### Locating a crystal with a chosen formation energy among crystals of space group Cm that contain selenium

Among 11 crystals of space group Cm that contain selenium, we look for one with a formation energy of −0.169 eV/atom, within 0.020 eV/atom, calculating the formation energy with PET-OMAD-S in UPET for one candidate at a time. The mean nearest-neighbour distance of each candidate is known from earlier calculations and is listed below.

| candidate | mean nearest-neighbour distance (Å) |
|---|---|
| Zn2Cd3Se2S3 | 2.427 |
| MgZn4HgSe2S4 | 2.372 |
| GaGe2Sb3Te4Se4 | 2.696 |
| Mg4TeSe2S | 2.538 |
| Ga4Te2SeS | 2.593 |
| Sn4Se3S5 | 2.610 |
| In4Te2SeS | 2.822 |
| Al4Te2SeS | 2.576 |
| Cd3Te2Se | 2.723 |
| GeSnSb4Se8 | 2.651 |
| TiSn3TeSe3S4 | 2.557 |

Earlier results for crystals of space group Cm that contain selenium show that those with a larger mean nearest-neighbour distance mostly have a higher formation energy, and we use this to guide the choice among them.

The first candidate is Ga4Te2SeS, with a formation energy of −0.307 eV/atom. To bring the result up, we pick a crystal with a larger mean nearest-neighbour distance, namely GeSnSb4Se8 (2.651 Å), and obtain −0.210 eV/atom. A linear estimate from the two latest results points to a mean nearest-neighbour distance around 2.676 Å, and GaGe2Sb3Te4Se4 (2.696 Å) is the nearest candidate still left. It gives −0.106 eV/atom. Our results, together with the rule that guided the search, narrow the mean nearest-neighbour distance of the wanted crystal to a window from 2.651 Å to 2.696 Å. No untried candidate lies in that window, so the search ends here after three runs. The closest result was −0.210 eV/atom for GeSnSb4Se8.